**Dependence of the strain normal to the plane of HfSnO4 (Cmmm) on the biaxial strain in the (001) plane**

This section determines the biaxial strain in the (001) plane that brings the strain normal to the plane of HfSnO4 (Cmmm) to -0.43 %, to within 0.06 %, using PBEsol as implemented in GPAW. Calculations are available only at the settings -1, -0.5, +0.5 and +1 %.

A first calculation at +1 % gives a value of -0.63 %.
The value so far is too low. Since a crystal that is stretched in a plane usually gets thinner across it, the next run used +0.5 %, which gave -0.32 %.
Between the neighbouring settings +0.5 % and +1 %, the result passes the target of -0.43 %, but neither setting gives a value within the tolerance. The closest result, -0.32 %, belongs to +0.5 %. A linear estimate between the two puts the target at about +0.68 %.